Using PBEsol in Quantum ESPRESSO, we search for the share of F replaced by Cl at which the volume per atom of CsF (rock salt) comes to 41.4 Å³, allowing a deviation of 0.7 Å³. The calculations cover only the settings 0, 25, 50, 75 and 100 %.

At 25 %, the starting point, the calculation yields 31.1 Å³. We are below the target but cannot yet tell which way to move, so we calculate at 75 % as well. This gives 38.2 Å³. A straight line through the two latest runs meets the target near 98 %. The closest setting on offer is 100 %. It returns 40.9 Å³. The value falls within the tolerance, which concludes the search.

The following table lists every run described above, in the order in which it was made.

```
share replaced (%)  volume per atom (Å³)
25                                  31.1
75                                  38.2
100                                 40.9
```